## Finding the share of Ga replaced by Al that gives MgGa4CdO8 (F-43m) the lattice parameter a we want

The question here is at which share of Ga replaced by Al the lattice parameter a of MgGa4CdO8 (F-43m) reaches 8.4544 Å, within 0.0100 Å. We'll answer it with PBEsol calculations in VASP 6.6.1. We can only run it at 0, 25, 50, 75 and 100 %, so those are the settings to pick from.

Our first run is at 100 %, and it comes out at 8.2613 Å.

Too low on the first try, and that was at the end of the range, so there is nothing further in that direction. We go to 75 %, which comes out at 8.3243 Å.

A linear estimate based on the last two runs says about 23 %. The nearest setting we have is 25 %, giving 8.4492 Å.

So we're within the tolerance, and that ends the search.